Among 10 crystals of space group Fm-3m, one with an elastic constant C11 of 221.21 GPa is sought. The tolerance is 10.00 GPa. Candidates are calculated one after the other with r2SCAN in the unnamed plane-wave code. The volume per atom of every candidate is known from earlier calculations. It is listed below.

| candidate | volume per atom (Å³) |
|---|---|
| K2TaSbO6 | 12.55 |
| Rb2WCl6 | 27.58 |
| Ca2LiReO6 | 11.23 |
| YCd3 | 22.66 |
| Cs2SnCl6 | 32.00 |
| Cs2WCl6 | 30.47 |
| MnZnF6 | 13.72 |
| Li3Y | 23.65 |
| Ba2AlRuO6 | 12.31 |
| Ba2AlOsSe6 | 25.19 |

Earlier results for crystals of space group Fm-3m show a trend. Those with a larger volume per atom mostly have a lower elastic constant C11. This guides the choice. The rule applies only to crystals of space group Fm-3m.

First candidate: Cs2WCl6. The calculation gives 18.36 GPa. The result is below the target. So a crystal with a smaller volume per atom comes next: MnZnF6, at 13.72 Å³. It yields 208.45 GPa. The last two results define a straight line. It reaches the target at a volume per atom of roughly 12.60 Å³. K2TaSbO6, at 12.55 Å³, is the nearest remaining crystal. It yields 419.57 GPa. No crystal was found. By the guiding rule, the volume per atom should lie between 12.55 Å³ and 13.72 Å³. None of the remaining candidates has a volume per atom in that window. The nearest value was 208.45 GPa, for MnZnF6. The target was 221.21 GPa.